The pressure needed for a given lattice parameter c of Si5SnC6 (P3m1)

The aim is a lattice parameter c of 15.3642 Å for Si5SnC6 (P3m1), within 0.0200 Å, by changing the pressure. Each setting was calculated with PET-MAD-S 1.6, using UPET. Since the calculations can only be done at 0, 5, 10 and 15 GPa, the question really comes down to which of these settings gets closest.

Starting at 15 GPa, the value is 15.2662 Å. The current result is too low, and pressure usually shortens the lattice parameters. Putting those two together, the next setting to try was 5 GPa. It gave 15.4775 Å. The last two points, joined by a straight line, hit the target at about 10.4 GPa. The nearest setting to that is 10 GPa, which comes out at 15.3667 Å. That is within the tolerance, so the search stops here.